This entry searches for the biaxial strain in the (001) plane at which the volume per atom of TiSnPb2O6 (Pmm2) is 13.150 Å³, allowing 0.010 Å³. PBEsol calculations in VASP 6.6.1 supply the values. The setup allows runs at -1.5, -0.75, 0, +0.75 and +1.5 %, with no settings in between or beyond these.

The run at -0.75 % comes out at 13.097 Å³.

The value so far is too low. Since stretching a crystal usually gives it more volume, the next run moves to +0.75 %, which gives 13.233 Å³.

From the last two runs, a linear estimate gives -0.17 %. The closest setting available is 0 %, and it gives 13.151 Å³.

This meets the target of 13.150 Å³ within the tolerance, which ends the search.